## The volume per atom of CoCu2 (I4/mmm) as a function of biaxial strain in the (110) plane, with a search for a target value

Using PBEsol in VASP 6.6.1, I searched for the biaxial strain in the (110) plane that gives CoCu2 (I4/mmm) a volume per atom of 11.138 Å³, within 0.008 Å³. I can give results for -1, 0, +1 and +2 % only, since these are the settings at which runs are possible.

Starting at 0 %, I get 11.038 Å³. So far the result is too low, and stretching a crystal usually gives it more volume. I therefore tried +2 % next and got 11.136 Å³. It meets the target of 11.138 Å³ within the tolerance, so I made no further runs.